At which biaxial strain in the (10-10) plane does the volume per atom of InN (wurtzite) come to 14.874 Å³, within 0.040 Å³? We answer this with r2SCAN calculations in VASP 6.6.1. Runs are available at -4.5, -3, -1.5 and 0 % and at no other setting.

We start at 0 % and obtain 15.639 Å³. With the value too high, the study turns to the side that the physics favours, because stretching a crystal usually gives it more volume. It runs -3 % and obtains 15.127 Å³. A straight line through the two latest points meets the target near -4.5 %. At -4.5 %, the closest available setting, we obtain 14.874 Å³. That meets the target of 14.874 Å³ within the tolerance, and the search stops after three runs.